## Crystals that contain nitrogen screened for a prescribed band gap

The aim is to identify which of 11 crystals that contain nitrogen has a band gap of 0.9 eV within 0.1 eV. Candidates are calculated one after another with HSE06 in VASP 6.6.1.

The mean nearest-neighbour distance of each candidate, known from earlier calculations, is listed below.

| candidate | structure | mean nearest-neighbour distance (Å) |
|---|---|---|
| Li4BrN | R-3m | 2.10 |
| HfZnN2 | R-3m | 2.21 |
| AlBPN | P3m1 | 1.76 |
| MgHfN2 | I4_1/amd | 2.18 |
| Ca2MgPN | P4/mmm | 2.40 |
| Li2TiN2 | P-3m1 | 1.99 |
| AlBN2 | R3m | 1.64 |
| ScGaN2 | P4/nmm | 2.06 |
| Al4CN2O | I-42m | 1.91 |
| ScAlN2 | P4/mmm | 2.15 |
| ScN | rock salt | 2.25 |

Earlier results for crystals that contain nitrogen show that those with a larger mean nearest-neighbour distance mostly have a smaller band gap. This is used to guide the choice of candidates. The search starts with ScAlN2, which gives 1.8 eV. This result is above the target, so a crystal with a larger mean nearest-neighbour distance is taken next: Ca2MgPN, whose mean nearest-neighbour distance is 2.40 Å. It gives 0.3 eV. Drawing a straight line through the last two points, the target should sit near a mean nearest-neighbour distance of 2.30 Å. ScN is nearest among those left, with 2.25 Å, and comes out at 0.9 eV. The target is thereby met within the tolerance, and this crystal is taken as the one looked for.